The task is to find the strain along [11-20] under uniaxial stress that gives WMoSe4 (P-3m1) a minimum direct gap of 1.273 eV. The result may differ from the target by 0.007 eV. Each run uses GFN1-xTB in tblite. The available settings are limited to -1.2, 0, +1.2 and +2.4 %.

A first calculation at 0 % yields 1.228 eV. The result is below the target. A single run gives no direction. So a second run follows at +1.2 %, and it gives 1.179 eV. A straight line through the two latest runs suggests about −1.1 %. The run is made at −1.2 %, the closest available setting. It gives 1.275 eV. This value is close enough to 1.273 eV. The search ends after three runs.